## Setting the density of Y2Cl3 (C2/m) through the biaxial strain in the (001) plane

To find the biaxial strain in the (001) plane for which the density of Y2Cl3 (C2/m) is 3.24 g/cm³ (within 0.01 g/cm³), I ran a series of PBE calculations in SIESTA 5.4.2. Only 0, +1.2, +2.4 and +3.6 % can be used as settings.

Starting at 0 %, I obtain 3.43 g/cm³.

The value so far is too high. Since stretching a crystal usually lowers its density, I moved to +2.4 %, which gave 3.30 g/cm³.

A linear estimate from the last two points gives about +3.5 %, so I chose the nearest available setting, +3.6 %. This yields 3.24 g/cm³.

That is close enough to the target of 3.24 g/cm³, and no further runs were needed.